We seek the pressure at which CaTiO3 (cubic perovskite) has a band gap of 1.838 eV, within 0.005 eV. The answer comes from LDA calculations in FLEUR MaX-R8.1. All structures were first relaxed with r2SCAN. The calculations here used those structures. We can compute results at 0, 4, 8, 12 and 16 GPa, and at no other setting.

At 0 GPa, the first run yields 1.803 eV. The search started from an extreme setting. That run gave a value that was too low. All remaining settings therefore lie on one side. The next choice was 4 GPa, which gave 1.835 eV. This meets the target of 1.838 eV within the tolerance. The search ends after two runs.